The aim is to determine at which share of N replaced by C the lattice parameter b of TiSiGe2N4O2 (P1) reaches 5.5555 Å, within 0.0010 Å. This is addressed with calculations at the SevenNet-l3i5 level in SevenNet. Calculations are available only at 0, 8.33, 12.5 and 25 %.

Starting at 8.33 %, the calculation gives 5.5609 Å. The value is higher than the target. To establish which way to proceed, a second calculation is performed at 0 %, which yields 5.5733 Å. The last two results, joined by a straight line, point to about 12.0 %. The nearest available setting is used, at 12.5 %, and gives 5.5560 Å. The result meets the target of 5.5555 Å within the tolerance, so the search stops after three runs.